## Finding the biaxial strain in the (100) plane that gives NbMo (Cmmm) a target density

At which biaxial strain in the (100) plane does the density of NbMo (Cmmm) come to 9.66 g/cm³, within 0.03 g/cm³? We answer this with LDA calculations in GPAW. Runs are available at -1.5, 0, +1.5 and +3 % and at no other setting.

A first calculation at 0 % gives 9.86 g/cm³. With the value too high, the study turns to the side that the physics favours, because stretching a crystal usually lowers its density. It runs +1.5 % and obtains 9.68 g/cm³. This is within the tolerance, so the search ends.